Here the search runs over 10 crystals of space group R3m, seeking a density of 4.340 g/cm³ within 0.100 g/cm³. We compute one candidate at a time, with SevenNet-0 in SevenNet. As a guide, the following table lists the mean atomic mass of each candidate, which is known beforehand.

| candidate | mean atomic mass (u) |
|---|---|
| Li2Mg2PN | 18 |
| Al3In2As5 | 69 |
| In5SbAs2P2 | 91 |
| Cd5TeS4 | 82 |
| Si4Ge | 37 |
| NaCNO | 16 |
| Si2GeN4 | 26 |
| HfSnPb2O6 | 81 |
| In7As6P | 92 |
| GaAlSb2 | 85 |

For crystals of space group R3m, previous results suggest that the density is mostly higher where the mean atomic mass is higher. The choice is guided by this.

1. The search begins with In5SbAs2P2, which gives 5.098 g/cm³.
2. To bring the value down, we pick HfSnPb2O6, whose mean atomic mass of 81 u is lower. This yields 9.319 g/cm³.
3. Contrary to the rule of thumb, HfSnPb2O6 takes us further from the target. The mean atomic mass is clearly not the only factor, and the search goes on. To bring the value down, we pick NaCNO, whose mean atomic mass of 16 u is lower. This yields 1.832 g/cm³.
4. From a straight line through the last two results, the target should lie at a mean atomic mass of about 38 u. Among the remaining crystals, Si4Ge is closest with 37 u. Its result is 2.928 g/cm³.
5. A linear estimate based on the last two results suggests a mean atomic mass of about 64 u. We therefore calculate Al3In2As5, whose mean atomic mass of 69 u is the nearest remaining, and find 4.401 g/cm³.

Since the result lies within the tolerance, this is the crystal sought and no further candidates need checking.